# Which of the crystals that contain lead has the wanted volume per atom

Among 13 crystals that contain lead, we looked for one with a volume per atom of 34.65 Å³, within 0.90 Å³. The volume per atom was calculated with CHGNet 0.3.0 in the chgnet package, candidate by candidate. The mean atomic mass did not need calculating. It was known for all candidates, as follows.

| candidate | mean atomic mass (u) |
|---|---|
| Pb8SeS7 (P2/m) | 122.56 |
| Ca3PbO (Pm-3m) | 68.69 |
| SrMgMoPbO6 (I-4) | 51.11 |
| PbTe (NiAs type) | 167.40 |
| RuPbO3 (cubic perovskite) | 71.25 |
| HfPbO3 (cubic perovskite) | 86.74 |
| Pb2TeS (P4/nmm) | 143.51 |
| Pb2TeSe (Pmc2_1) | 155.24 |
| ZrHfPb2O6 (Pmm2) | 78.01 |
| CaTi2PbO6 (P4/mmm) | 43.90 |
| PbZrO3 (P4mm) | 69.28 |
| SnPb2O4 (P4_2/mbc) | 85.30 |
| GePb (zinc blende) | 139.91 |

Among crystals that contain lead, a higher mean atomic mass had mostly gone with a larger volume per atom in earlier results. We used this to choose. PbTe was calculated first. The volume per atom was 35.56 Å³. This was too high. We picked Pb2TeSe, with a lower mean atomic mass of 155.24 u. The result was 33.95 Å³. That was within the tolerance, so this crystal was the one sought. No more crystals were tried.